Biaxial strain in the (11-20) plane required for a target density of states near the Fermi level in IrRu3 (P-3m1)

Calculations with r2SCAN in VASP 6.6.1 determine the biaxial strain in the (11-20) plane at which the density of states near the Fermi level of IrRu3 (P-3m1) comes to 0.775 states/eV per atom, within 0.002 states/eV per atom. The available settings are limited to -2, -1, 0, +1 and +2 %.

The run at -2 % comes first and gives 0.768 states/eV per atom.

With the extreme setting, the first result was too low. The search therefore continued on the one remaining side with -1 %, which gave 0.780 states/eV per atom.

No available setting meets the target of 0.775 states/eV per atom. The results for the neighbouring settings -2 % and -1 % bracket it, but both lie outside the tolerance. -1 % comes closest, at 0.780 states/eV per atom. A straight line between the two results crosses the target near -1.4 %.